**Selection of crystals of three elements by minimum direct gap**

Among 14 crystals of three elements, a crystal with a minimum direct gap of 3.5 eV within 0.2 eV is sought. The minimum direct gap is obtained for one candidate after another from HSE06@PBE calculations in GPAW 26.7.0. The geometries were taken from an earlier relaxation with PBEsol.

The mean atomic masses of the candidates are known beforehand and are tabulated below.

```
candidate	structure	mean atomic mass (u)
Cs2GeF6	Fm-3m	50
Pb2TeS	P3m1	144
MgBe2P2	P-3m1	21
Ta2Cd2O7	Fd-3m	64
Zn2BeSe3	I-4m2	63
HgPbO2	R-3m	110
NaAgCl2	R3m	50
CsPbI3	I4/mcm	144
Zn4TeSe3	Cm	78
In2BP3	I-4m2	56
Si3SnO8	C2/m	28
LaLuO3	P-3m1	72
AlIn2As3	Cm	80
AlAsO4	P3_221	28
```

The selection relies on a trend seen in earlier results for crystals of three elements: those with a higher mean atomic mass mostly have a smaller minimum direct gap.

The first candidate is Zn2BeSe3, whose minimum direct gap comes out as 3.1 eV. Since the result falls short of the target, the next candidate should have a lower mean atomic mass. This is In2BP3 (56 u), which gives 1.1 eV. Against the expected tendency, In2BP3 gives a result further from the target. The mean atomic mass evidently does not determine the outcome on its own, and the search proceeds. With the result too low, a candidate with a lower mean atomic mass is selected, namely MgBe2P2 at 21 u. It yields 3.6 eV. The search is therefore complete, with this crystal as the result after three runs.